Which of the crystals that contain indium reaches a wanted band gap

I look among 11 crystals that contain indium for one with a band gap of 1.93 eV within 0.08 eV, calculating each candidate in turn with PBE in GPAW. The calculations start from structures previously relaxed with PBEsol.

The mean atomic mass of each candidate is already known and is listed below.

| candidate | mean atomic mass (u) |
|---|---|
| ScInSiGeO7 (P1) | 33.9 |
| InPbO3 (cubic perovskite) | 74.0 |
| YAlGaInN4 (Cm) | 44.6 |
| InP (I4/mcm) | 72.9 |
| In2Co3Ag3Bi2 (Pmm2) | 114.8 |
| Al2In3SbAs4 (Cm) | 82.0 |
| Mg3In2GeO8 (Cm) | 35.9 |
| GaIn3As4 (P-43m) | 89.2 |
| MgGa3InCdO8 (R3m) | 42.0 |
| Ti2InC (P6_3/mmc) | 55.6 |
| GaIn3O6 (R32) | 51.0 |

In earlier results for crystals that contain indium, the band gap mostly falls as the mean atomic mass rises, so a higher mean atomic mass points to a smaller band gap. I picked candidates on that basis.

My first calculation is for GaIn3O6 and gives 1.42 eV. That is too low, so I take a crystal with a lower mean atomic mass next: Mg3In2GeO8, with 35.9 u. It gives 1.93 eV. This crystal meets the target of 1.93 eV, which ends the search.